SrTi2SnO6 (P4/mmm): volume per atom against pressure

This search varies the pressure for SrTi2SnO6 (P4/mmm). The target is a volume per atom of 11.64 Å³, give or take 0.02 Å³. The calculations use PBEsol in GPAW. The settings available for runs are 0, 2, 4 and 8 GPa, and no others.

The first run, at 0 GPa, gives 11.88 Å³. The current value is too high. The next setting follows from physics, because pressure lowers the volume per atom. We choose 2 GPa. It yields 11.76 Å³. A straight line through the last two runs reaches the target at about 4.0 GPa. The nearest available setting is 4 GPa. It gives 11.64 Å³. This falls within the tolerance of the target value, 11.64 Å³. The search ends after three runs.